Among 11 crystals of four elements, a crystal with an effective hole mass of 1.037 mₑ (tolerance 0.030 mₑ) was sought. Each candidate was calculated in turn with optPBE-vdW in VASP. The table below records the band gap of each candidate, as obtained in earlier calculations.

| candidate | structure | band gap (eV) |
|---|---|---|
| SiBPN4 | R3 | 4.230 |
| Mg4BeCdTe6 | Cm | 2.078 |
| Al2Si2TeS | P2/m | 1.200 |
| Zn2GaAgSe4 | I-42m | 0.537 |
| B3SbAsP | Cm | 0.773 |
| ZnAlPSe | R3m | 1.917 |
| ScGe2SbTe5 | P3m1 | 0.457 |
| MgBe4CdTe6 | P3 | 2.155 |
| Y3AgAs2Te2 | P-4m2 | 0.998 |
| Zn2GaPN4 | I-4 | 2.260 |
| Zn2AlAuTe4 | I-42m | 0.512 |

Among crystals of four elements, earlier data showed band gap and effective hole mass mostly rising together: a larger band gap usually meant a larger effective hole mass. Candidates were picked accordingly.

Run one was done for Zn2GaAgSe4 and gave 0.180 mₑ. With the result too low, the search moved to a larger band gap: Zn2GaPN4 (2.260 eV), which gave 1.047 mₑ. This crystal satisfied the criterion, and the search was closed.